Using r2SCAN in VASP, we searched for the biaxial strain in the (001) plane giving a density of 9.56 g/cm³ for SrPb3 (Cu3Au type), to within 0.02 g/cm³. The available runs covered -3, -2, -1 and 0 % and no other settings.

The first run, at 0 %, gave 9.37 g/cm³.

The result so far was too low. It is known that stretching a crystal usually lowers its density, so −2 % was chosen next and gave 9.56 g/cm³.

It was within the tolerance, so the search stopped there.